One of 13 crystals of space group P3m1 is to be identified whose elastic constant C33 comes to 129.2 GPa, within 20.0 GPa. The candidates are calculated in turn with PBE in the unnamed code.

The following table lists the candidates together with their volume per atom, taken from earlier calculations.

| candidate | volume per atom (Å³) |
|---|---|
| InB3N4 | 8.064 |
| Sc2GaN3 | 13.555 |
| CdHg2Se3 | 30.364 |
| Zn3Cd3Se5S | 25.973 |
| Hg3TeS2 | 30.034 |
| MgZnCdTe3 | 33.368 |
| ZnHgO2 | 14.933 |
| Si4GeC5 | 10.835 |
| CsInWMoO8 | 21.567 |
| Mg2Zn4Se5S | 24.067 |
| Ga2PN | 16.127 |
| LiYTeSe | 26.163 |
| ZnBe2Cd3Se5S | 23.716 |

For crystals of space group P3m1, previous calculations indicate that the elastic constant C33 is mostly lower where the volume per atom is larger. The candidates are selected on this basis.

For Si4GeC5, the first candidate, the calculation gives 513.6 GPa. The value lies above the target. Choosing a larger volume per atom, the next candidate is Hg3TeS2 at 30.034 Å³, giving 73.9 GPa. A straight line through the two latest results reaches the target at a volume per atom near 27.619 Å³. With 26.163 Å³, LiYTeSe is the nearest remaining candidate and gives 63.1 GPa. Contrary to expectation, the calculation for LiYTeSe moves the result away from the target. The volume per atom is therefore not decisive by itself. The search is continued. Being below the target, the result points to a crystal with a smaller volume per atom. For ZnBe2Cd3Se5S, with 23.716 Å³, the calculation gives 122.6 GPa. The crystal thus meets the target of 129.2 GPa, and no further candidate is examined.